The Debye temperature of crystals of space group Fm-3m that contain strontium: a targeted search

The question is which of 11 crystals of space group Fm-3m that contain strontium has a Debye temperature of 102.5 K, within 10.0 K. We calculate the Debye temperature for one candidate at a time, with PET-OMAD-S in UPET 0.3.1. The following table gives, for each candidate, the mean nearest-neighbour distance as found in earlier calculations.

| candidate | mean nearest-neighbour distance (Å) |
|---|---|
| Ba3Sr | 4.18 |
| Sr6BiPN2 | 2.75 |
| Sr6TiO8 | 2.27 |
| SrYPb6 | 3.45 |
| SrLi3 | 3.36 |
| Sr6SnPbO2 | 2.76 |
| Sr6BiSbN2 | 2.79 |
| Sr6BiAsN2 | 2.77 |
| Sr2FeH6 | 1.83 |
| Sr2RuH6 | 1.92 |
| Sr6SnO8 | 2.34 |

Earlier results for crystals of space group Fm-3m that contain strontium show that those with a larger mean nearest-neighbour distance mostly have a lower Debye temperature. This guides the choice of the next candidate. Run 1: Sr2FeH6, which gives 415.7 K. Since we are above the target, we move to a larger mean nearest-neighbour distance. SrYPb6, at 3.45 Å, gives 140.9 K. Too high. The next candidate should have a larger mean nearest-neighbour distance, so we take Ba3Sr, whose mean nearest-neighbour distance is 4.18 Å. Result: 103.5 K. This value matches the target of 102.5 K, so the crystal is the one sought, and we stop here.